The task is to find the thickness of a film with (110) faces at which Cs2PbCl6 (Fm-3m) has a minimum direct gap of 1.72 eV, to within 0.02 eV. The calculations use PBE in Quantum ESPRESSO. Our choice is restricted to 3.8, 7.7, 11.5 and 15.3 Å, because these are the only settings at which a run can be done.

The starting run at 11.5 Å comes out at 1.36 eV. That is too low, and from a single run we cannot tell which way to go. A second run at 3.8 Å gives 1.71 eV. That is within the tolerance, and the search ends here.